This entry searches 12 crystals that contain sulfur for one with a minimum direct gap of 2.56 eV, within 0.07 eV. Candidates are calculated one by one with HSE06@PBE in GPAW. Relaxation of the structures was done earlier, with PBE. Known mean atomic mass for each candidate:

```
candidate          mean atomic mass (u)
Ba2S3 (I4_1md)                     74.2
Mg2Zn2SeS3 (Amm2)                  44.3
Zr2SO3 (Pmm2)                      43.8
Zn3CdTe3S (Pm)                     90.4
Ga2TeS (Ima2)                      74.8
Zn4TeS3 (Cm)                       60.7
Zn6SeS5 (P3m1)                     52.6
HfS2 (Fd-3m)                       80.9
SnS2 (I-42d)                       60.9
Zn4Cd4SeS7 (P3m1)                  63.4
Ba2TaSbS6 (R-3)                    77.0
Be3Cd3Se5S (P3m1)                  65.9
```

For crystals that contain sulfur, earlier results indicate that the minimum direct gap is mostly smaller where the mean atomic mass is higher. The search uses this to decide which candidate to try. The search starts with Ga2TeS. The result is 0.47 eV. Too low, so the search moves to a lower mean atomic mass. Zr2SO3 has 43.8 u and gives 3.39 eV. By a straight line through the two latest results, the target lies near a mean atomic mass of 52.6 u. Zn6SeS5 is closest among the rest, at 52.6 u, and gives 2.52 eV. This is the crystal searched for. The search ends.